The aim here is to find the biaxial strain in the (001) plane at which SnSiO4 (Cmmm) attains a minimum optical phonon frequency of 140.1 cm⁻¹, to within 0.7 cm⁻¹. The minimum optical phonon frequency is computed with PBEsol in VASP. Calculations are available only at the following settings: 0, +0.8, +1.6 and +2.4 %.

Starting at 0 %, the result is 135.0 cm⁻¹.

With the extreme setting already giving too low a value, the search can only proceed in one direction. The next run therefore uses +1.6 %, and the value it gives is 144.9 cm⁻¹.

A linear estimate from the last two results places the target near +0.82 %. We therefore run at +0.8 %, the closest available setting, and obtain 140.2 cm⁻¹.

With the result now inside the tolerance, the search ends. It required three runs in all.

All runs mentioned in this section appear in the table below, listed chronologically.

| strain (%) | min. optical phonon at Γ (cm⁻¹) |
|---|---|
| 0 | 135.0 |
| 1.6 | 144.9 |
| 0.8 | 140.2 |